The question was which biaxial strain in the (001) plane brings the maximum atomic spin moment of Co10B4TeC (I422) to 0.364 μB, give or take 0.008 μB. I answered it with PBE runs in GPAW. We can only run it at -3, -2, -1 and 0 %.

I started at 0 %. That gave 0.446 μB. The first run used a setting at one end of the range, and its value was too high. So only settings on one side are left. Next I tried -2 %. It gives 0.368 μB. This lies within the tolerance of the target. The search took two runs.